The task is to find the pressure that brings the minimum direct gap of Zn4SeS3 (P3m1) to 2.982 eV, within 0.010 eV. Each run uses HSE06@PBE in GPAW. The geometries rest on a prior relaxation with PBEsol, a different method from the one used for the values. Runs are possible at 0, 1.5, 3 and 4.5 GPa only.

The search begins at 0 GPa, which yields 2.732 eV.

The opening run takes the outermost setting and falls short of the target. No setting lies further out, so the next candidate is 3 GPa. It gives 2.902 eV.

By a linear estimate from the last two runs, the target lies at about 4.4 GPa. At the nearest setting, 4.5 GPa, the result is 2.979 eV.

The value falls within the tolerance of the target, which ends the search.